Finding a wanted density among crystals that contain oxygen

Among 11 crystals that contain oxygen, we look for a density of 6.270 g/cm³, give or take 0.100 g/cm³. The candidates are calculated one after another using optB88-vdW in SIESTA.

Below, each candidate is listed with its mean atomic mass, which we already know.

| candidate | structure | mean atomic mass (u) |
|---|---|---|
| Sr2TiSnO6 | I4/m | 43.78 |
| Sr5CaGeSnO2 | Amm2 | 70.15 |
| Hf2SiGeO8 | I-4m2 | 48.81 |
| PbSO3 | P2_1/m | 57.45 |
| MgGeO3 | C2/c | 28.99 |
| InAgO | Pma2 | 79.56 |
| Bi2SO2 | R-3m | 96.40 |
| ZrHfSiGeO8 | I-4m2 | 41.54 |
| BeAg4O6 | R-3m | 48.77 |
| LuScI2O2 | P4mm | 84.29 |
| Mg3ZnO4 | R-3m | 25.29 |

Among crystals that contain oxygen, a higher mean atomic mass has mostly gone with a higher density in earlier results, which helps us decide what to try. First up is MgGeO3. Its density is 3.916 g/cm³. That is too low, so the next candidate should have a higher mean atomic mass: Sr5CaGeSnO2, with 70.15 u. It gives 4.557 g/cm³. We need to go up, so we try a higher mean atomic mass: Bi2SO2 at 96.40 u, which gives 8.110 g/cm³. The last two results, joined by a straight line, call for a mean atomic mass of about 82.81 u. We take LuScI2O2, the nearest remaining match at 84.29 u, and get 6.332 g/cm³. This crystal is the one we were looking for, and the search stops here.